This section reports on a search for the share of Pb replaced by Sn at which LaPb3 (Cu3Au type) attains a mean nearest-neighbour distance of 3.410 Å, with a tolerance of 0.006 Å. All runs use PET-OMat-S in UPET 0.3.1. Only the settings 0, 33.3, 66.7 and 100 % are open to calculation in the present work.

The initial run was made at 33.3 % and produced 3.470 Å. The value exceeds the target, but from one run it cannot be told which way to go. A second calculation at 66.7 % was carried out for this reason and yielded 3.435 Å.

A straight line through the last two runs reaches the target at about 91 %. The nearest available setting is 100 %, which gave 3.406 Å. The tolerance is met, and the search is accordingly closed.